The question is which of 8 films with (11-20) faces has a surface energy of 0.502 J/m², within 0.040 J/m². The surface energy is calculated with PET-MAD-S 1.6 in UPET, one candidate at a time.

Earlier calculations give the mean nearest-neighbour distance for every candidate. The table lists them.

| candidate | crystal structure | film | mean nearest-neighbour distance (Å) |
|---|---|---|---|
| CoPtO2(11-20) | R-3m | 8.4 Å | 1.892 |
| WMoN2(11-20) | P3m1 | 5.9 Å | 1.938 |
| SnPb4Te5(11-20) | R-3m | 6.8 Å | 3.029 |
| Zn4CdS5(11-20) | R3m | 7.7 Å | 2.297 |
| ZnSiN2(11-20) | P3m1 | 9.2 Å | 1.756 |
| SrAlGa(11-20) | P-6m2 | 8.7 Å | 2.799 |
| CsMgCl3(11-20) | P6_3/mmc | 7.4 Å | 2.669 |
| Al4PN3(11-20) | P3m1 | 8.2 Å | 1.902 |

Among films with (11-20) faces, a larger mean nearest-neighbour distance mostly goes with a lower surface energy. Earlier results show this. The search uses it as a guide.

ZnSiN2(11-20) is calculated first. It gives 1.157 J/m². Since the value is too high, Zn4CdS5(11-20) follows. Its mean nearest-neighbour distance of 2.297 Å is larger. The calculation gives 0.474 J/m². The condition is fulfilled by this crystal. No further candidates are examined.